This search concerns Si3Ge2SnN8 (C2): which biaxial strain in the (001) plane gives a density of 4.95 g/cm³, within 0.01 g/cm³? Each run is a PET-OMat-S calculation in UPET 0.3.1. We can only run the calculations at -2.4, -1.6, -0.8 and 0 %.

Run one is at −2.4 %. It gives 5.01 g/cm³. The value so far is too high. Since stretching a crystal usually lowers its density, we move to −0.8 %, which gives 4.89 g/cm³. The linear estimate from the last two runs puts the target near −1.60 %. We run at −1.6 %, the closest setting available, and get 4.95 g/cm³. This is within the tolerance, so the search ends here.